### Search over pressure for a target lattice parameter a of BaSrSeO (P4/mmm)

The aim was to find the pressure at which the lattice parameter a of BaSrSeO (P4/mmm) reached 4.0522 Å, within 0.0060 Å. This was determined by calculations with PBE in Quantum ESPRESSO 7.5. Runs were possible only at the following settings: 0, 2, 4 and 6 GPa.

A first calculation was carried out at 0 GPa and gave 4.1778 Å. The current value was too high, and because pressure usually shortens the lattice parameters, the search turned to the side this implied. At 4 GPa the result was 4.0894 Å. The last two results, joined by a straight line, pointed to roughly 5.7 GPa. Since 6 GPa was the nearest available setting, the run was made there, giving 4.0530 Å. This value satisfied the tolerance set for the target, and the search finished after three runs in total.